## Effect of biaxial strain in the (0001) plane on the minimum direct gap of Al2InN3 (P3m1)

The biaxial strain in the (0001) plane is varied until the calculated minimum direct gap of Al2InN3 (P3m1) comes within 0.010 eV of 0.942 eV. All runs use PBEsol in ABINIT 10.8.3. No settings other than -3, -1.5, 0, +1.5 and +3 % are accessible to calculation.

At 0 %, the first run yields 1.118 eV.

The value lies above the target. To establish the direction, a second run is made at -3 %, with the result 0.940 eV.

This result lies within the tolerance, and the search ended.

An interpolation between the runs gives about -2.97 % for exactly 0.942 eV.